**Searching films with (101) faces that contain oxygen for a target ionisation energy**

Which of the 11 films with (101) faces that contain oxygen reaches an ionisation energy of 8.8 eV, within 0.2 eV, follows from calculations with r2SCAN in the unnamed code, run for one candidate at a time. The following table gives the band gap of each candidate from earlier calculations.

| candidate | crystal structure | film | band gap (eV) |
|---|---|---|---|
| Ba3Lu2O6(101) | I4/mmm | 4.2 Å | 2.96 |
| Bi2TeO2(101) | I4/mmm | 3.8 Å | 1.09 |
| CO2(101) | P4_12_12 | 9.9 Å | 5.48 |
| SiO2(101) | P4_12_12 | 12.3 Å | 6.37 |
| CaWO4(101) | I4_1/a | 4.7 Å | 5.56 |
| BiVO4(101) | I4_1/a | 9.3 Å | 2.96 |
| ScVO4(101) | I4_1/a | 8.8 Å | 3.03 |
| MgTaNbO6(101) | P-42_1m | 8.4 Å | 3.26 |
| CaMoO4(101) | I4_1/a | 4.7 Å | 4.82 |
| HfGeO4(101) | I4_1/a | 4.4 Å | 4.15 |
| GeO2(101) | P4_12_12 | 8.2 Å | 4.04 |

For films with (101) faces that contain oxygen, earlier results link a larger band gap to a higher ionisation energy in most cases. The choice of the next candidate follows this trend. The search starts with CaWO4(101), whose ionisation energy comes out at 7.6 eV. That is too low, so the next candidate has a larger band gap: SiO2(101), with a band gap of 6.37 eV. It gives 8.7 eV. This matches the target of 8.8 eV, and the search ends after two runs.